The density of states near the Fermi level as a search criterion across films that contain titanium

This search covers 8 films that contain titanium. We seek a density of states near the Fermi level of 0.70 states/eV per atom within 0.01 states/eV per atom. Each candidate is calculated in turn with PBE in the unnamed plane-wave code. Earlier calculations provide the following values of mean nearest-neighbour distance.

```
candidate,crystal structure,film,mean nearest-neighbour distance (Å)
Ti3CoPd2Ge3(010),Amm2,17.2 Å,2.5075
TiNbO4(010),Cmmm,13.6 Å,1.9580
Ti5Nb(010),Cm,5.7 Å,2.7034
TiNb3C2N2(11-20),P-6m2,7.6 Å,2.0886
TiVO4(100),I-4m2,3.8 Å,1.8136
Ti3NbAl2C2(11-20),P3m1,7.7 Å,2.2380
TiTaSi4(110),C2/m,6.9 Å,2.4828
HfTiN2(001),Pmmn,5.3 Å,2.1381
```

In earlier results for films that contain titanium, a higher density of states near the Fermi level mostly comes with a larger mean nearest-neighbour distance. Candidates are chosen with this in mind.

For Ti5Nb(010), the first candidate, the density of states near the Fermi level is 1.65 states/eV per atom. Since the value is too high, we try TiNbO4(010). Its mean nearest-neighbour distance of 1.9580 Å is smaller. The result is 0.58 states/eV per atom. A straight line through the last two results puts the target at a mean nearest-neighbour distance of about 2.0416 Å. Of the remaining candidates, TiNb3C2N2(11-20) comes nearest, at 2.0886 Å. It gives 0.71 states/eV per atom. This crystal matches the target of 0.70 states/eV per atom. No further candidates are needed.